## Screening crystals that contain germanium by effective electron mass

The task is to find which of 14 crystals that contain germanium has an effective electron mass of 0.237 mₑ, to within 0.030 mₑ. Calculations with PBE in SIESTA give the effective electron mass of one candidate at a time.

The following table reports the minimum direct gap of each candidate as known from earlier calculations.

```
candidate   structure  minimum direct gap (eV)
Zr2GeO6         P-3m1                    2.183
SiGeSn2O8        Pmmm                    0.876
Zn4GeO5           R3m                    1.000
MgGeN2           R-3m                    2.386
Ge2SeSO6           Pm                    2.407
Si5GeN8          R-3m                    2.320
MgGeN2         P2_1/c                    2.130
HfAl2GeO6      P4/mmm                    2.447
ZrHfSiGeO8        I-4                    4.109
MgZn2GeO4       P-42m                    1.247
SiGeSn2O8         I-4                    0.871
LiGeBO4           I-4                    4.606
ZrGe2SnO6       Fm-3m                    1.480
ZrSi4GeN8         R3m                    1.238
```

The choice follows a trend from earlier results for crystals that contain germanium: those with a larger minimum direct gap mostly have a larger effective electron mass.

A calculation for Ge2SeSO6, the first candidate, yields 0.623 mₑ.

That is too high, so the next candidate has a smaller minimum direct gap: MgZn2GeO4, at 1.247 eV. It gives 0.535 mₑ.

Since the value is too high, the search moves to SiGeSn2O8 (I-4), whose minimum direct gap is smaller at 0.871 eV. Its result is 0.156 mₑ.

A straight line through the last two results puts the target at a minimum direct gap of about 0.951 eV. Of the candidates left, Zn4GeO5 comes nearest with 1.000 eV, and it gives 0.209 mₑ.

The search therefore ends with this crystal, after four runs.